# Screening of crystals that contain selenium for a given transverse speed of sound

Task: find which of 12 crystals that contain selenium has a transverse speed of sound of 2.72 km/s, within 0.05 km/s. The transverse speed of sound is calculated for one candidate at a time with Stillinger-Weber in LAMMPS.

Table of volumes per atom for all candidates, taken from earlier calculations:

| candidate | volume per atom (Å³) |
|---|---|
| ZnCd3SeS3 (Amm2) | 24.29 |
| Zn4Te2SeS (Amm2) | 24.91 |
| ZnHgSeS (Pmm2) | 23.93 |
| Cd5HgSe4S2 (P3m1) | 26.78 |
| Zn2TeSe (Pm) | 25.60 |
| Cd2Hg3Te3Se2 (Imm2) | 31.35 |
| Cd3Hg3Te4Se2 (P3m1) | 31.67 |
| Cd3HgTe2Se2 (Pmm2) | 30.76 |
| ZnCd5SeS5 (P2) | 24.41 |
| ZnCd2Hg2Se5 (Imm2) | 26.80 |
| Zn4CdSeS4 (R3m) | 21.39 |
| Hg2TeSe (R3m) | 30.84 |

The choice of candidates follows a trend seen earlier for crystals that contain selenium. Where the volume per atom is larger, the transverse speed of sound is mostly lower.

The search begins with Cd5HgSe4S2, for which the result is 2.31 km/s. This is too low, so a crystal with a smaller volume per atom is next: ZnHgSeS, with 23.93 Å³. It gives 2.03 km/s. The result for ZnHgSeS moved away from the target, against the rule of thumb. Volume per atom is therefore not the only factor. The search continues. Since the result is below target, Zn4CdSeS4 is chosen for its smaller volume per atom of 21.39 Å³. It gives 2.74 km/s. The value agrees with 2.72 km/s within tolerance, which identifies this crystal as the one being searched for.